# Screening of crystals that contain iron for a given net spin moment per atom

Target: net spin moment per atom of 0.82 μB (tolerance 0.04 μB). Candidates: 9 crystals that contain iron. Method: r2SCAN, GPAW, one candidate per run. All structures had been relaxed beforehand using rev-vdW-DF2. The density of states near the Fermi level of each candidate is known from earlier calculations:

```
candidate          DOS within 0.2 eV of the Fermi level (states/eV per atom)
NbFeSe2S2 (P2/m)                                                       0.352
NbFeTe2Se2 (P2/m)                                                      0.606
FeCl2 (R-3m)                                                           0.712
MnFeSe2 (P-4m2)                                                        0.421
FeCl2 (CdI2 type)                                                      0.669
NbFeSe4 (P-6m2)                                                        0.503
FeNiSe2 (P-4m2)                                                        0.833
FeBr2 (CdI2 type)                                                      0.778
InFeTeSe (P3m1)                                                        0.429
```

Among crystals that contain iron, a higher density of states near the Fermi level has mostly gone with a larger net spin moment per atom in earlier results, and the search uses this. The first candidate is NbFeSe2S2. Its net spin moment per atom is 0.16 μB. Too low. Next candidate with a higher density of states near the Fermi level: NbFeTe2Se2 (0.606 states/eV per atom), result 0.37 μB. Since the value is below the target, FeNiSe2 is chosen for its higher density of states near the Fermi level (0.833 states/eV per atom). Result: 0.82 μB. Search complete: this crystal meets 0.82 μB.